# Searching films with (110) faces that contain silver for a wanted work function

This search covers 17 films with (110) faces that contain silver. The goal is a work function of 4.343 eV, within 0.060 eV. Candidates are calculated one at a time with PBEsol in the unnamed code. For each candidate, the mean nearest-neighbour distance is already known from previous calculations. The table collects them.

| candidate | crystal structure | film | mean nearest-neighbour distance (Å) |
|---|---|---|---|
| Fe3Co5Ag2(110) | – | 10 Å, Ag at the surface | 2.382 |
| SrAg2(110) | Imma | 4.0 Å | 2.840 |
| Sc5NiAg4(110) | P4/mmm | 6.9 Å | 2.766 |
| Al2CoAg(110) | P4/mmm | 8.1 Å | 2.488 |
| Li2CdAg(110) | – | 9 Å, Ag at the surface | 2.742 |
| Ag2Au3Pd5(110) | – | 10 Å, Ag at the surface | 2.769 |
| Ti2CuAg(110) | P4mm | 6.7 Å | 2.606 |
| Ag2Au7(110) | – | 13 Å, Ag at the surface | 2.825 |
| ZnCuAgPt(110) | – | 9 Å, Ag at the surface | 2.595 |
| Sc5Cd2NiAg2(110) | – | 9 Å, Cd at the surface | 2.781 |
| TiAl2Ag(110) | P4/mmm | 6.1 Å | 2.757 |
| Sc5NiAg2Au2(110) | – | 9 Å, Au at the surface | 2.723 |
| Cd3Ag5Au(110) | – | 12 Å, Cd at the surface | 2.864 |
| Ag3Au11Pd4(110) | – | 8 Å, Pd at the surface | 2.726 |
| TiNbAl2Ag4(110) | – | 8 Å, Nb at the surface | 2.696 |
| Zr4AgAu(110) | P4/mmm | 6.9 Å | 2.890 |
| AlCoAg(110) | I4mm | 6.1 Å | 2.439 |

Among films with (110) faces that contain silver, a larger mean nearest-neighbour distance mostly goes with a smaller work function. This is known from earlier results. It guides the choice of candidates.

We begin with Zr4AgAu(110), which gives 3.811 eV. This is too low. So we pick a crystal with a smaller mean nearest-neighbour distance: TiAl2Ag(110), with 2.757 Å. It gives 4.282 eV. A straight line through the last two results puts the target at a mean nearest-neighbour distance of about 2.740 Å. Of the remaining candidates, Li2CdAg(110) comes nearest, with 2.742 Å. It gives 3.834 eV. The result for Li2CdAg(110) moved away from the target. This goes against the rule of thumb. So the mean nearest-neighbour distance is not all that counts. We continue the search. We are below the target. Next is Ti2CuAg(110), with a smaller mean nearest-neighbour distance of 2.606 Å. Its result is 4.327 eV. The tolerance is met. We have found the crystal we were looking for.